### Which of the crystals of space group P6_3mc has the wanted volume per atom

Problem: which of 14 crystals of space group P6_3mc has a volume per atom of 11.344 Å³, within 0.700 Å³? I calculate the volume per atom with PET-MAD-S 1.6 in UPET 0.3.1, one candidate at a time.

For every candidate the mean atomic mass is known beforehand:

```
candidate  mean atomic mass (u)
ZnO                          41
ZnHgS2                       83
NaMgP                        26
Ga3As2P                      65
CuS                          48
TiNbAlC                      45
LaTeF                        95
ZrSi2C3                      31
MgHgSe2                      96
Ge3Sn                        84
KSnAs                        78
MoN                          55
HfC                          95
NbSiC2                       36
```

Earlier results for crystals of space group P6_3mc show that those with a higher mean atomic mass mostly have a larger volume per atom. I use this to choose the next candidate.

For LaTeF, my first candidate, I obtain 28.193 Å³.

The value is too high, so the next candidate is ZnO, with a lower mean atomic mass of 41 u. It yields 11.795 Å³.

That matches the target of 11.344 Å³ within the tolerance, so I stop here.